To find which of 15 crystals that contain gallium has a formation energy of −3.286 eV/atom within 0.100 eV/atom, calculations with LDA in SIESTA were carried out candidate by candidate.

The volume per atom of each candidate, as known from earlier calculations, is listed in the following table.

| candidate | structure | volume per atom (Å³) |
|---|---|---|
| ZnGaPS | R3m | 19.572 |
| Al3GaO6 | R3 | 8.610 |
| GaAgTe2 | I-42d | 29.168 |
| NbGa2 | P6/mmm | 15.390 |
| Y3Sc3GaN7 | R3m | 11.995 |
| GaIn5As4N2 | P1 | 21.937 |
| GaAgSeS | Pm | 18.498 |
| GaGe2BiSe5 | P3m1 | 23.221 |
| Zn4GaCuO6 | P2/m | 9.429 |
| AlGa2SbP2 | P3m1 | 22.626 |
| Ga2Cu2TeS3 | C2 | 19.937 |
| YSc2GaN4 | P1 | 11.532 |
| AlGaIn2P4 | R3m | 22.561 |
| GaInTeSe | R3m | 28.816 |
| Mg2AlGa3O8 | R-3m | 10.087 |

The selection was guided by earlier results for crystals that contain gallium, in which a larger volume per atom is mostly accompanied by a higher formation energy. A value of −0.585 eV/atom was obtained for the first candidate, ZnGaPS. This result is too high, so a candidate with a smaller volume per atom was taken next: Al3GaO6, with a volume per atom of 8.610 Å³. It gave −3.309 eV/atom. Since the result corresponds to the target of −3.286 eV/atom, this crystal was taken as the one sought.